We seek the biaxial strain in the (0001) plane at which Li2NbBiO6 (R-3) attains a density of 5.69 g/cm³ to within 0.01 g/cm³, determining it through PBE calculations in Quantum ESPRESSO. Because runs can be performed only at 0, +1.5, +3 and +4.5 %, the discussion that follows is confined to these settings.

The search begins at 0 %, where the result is 5.90 g/cm³. The result so far was too high, and since stretching a crystal usually lowers its density, the next run used +1.5 %, which gave 5.80 g/cm³. Linear estimation from the two most recent results places the target near +3.1 %. The closest setting on offer is +3 %, where the result is 5.72 g/cm³. The last step went in the right direction but not far enough, so the next run is made further on, at +4.5 %, giving 5.69 g/cm³. This lies within the tolerance, and the search ended there.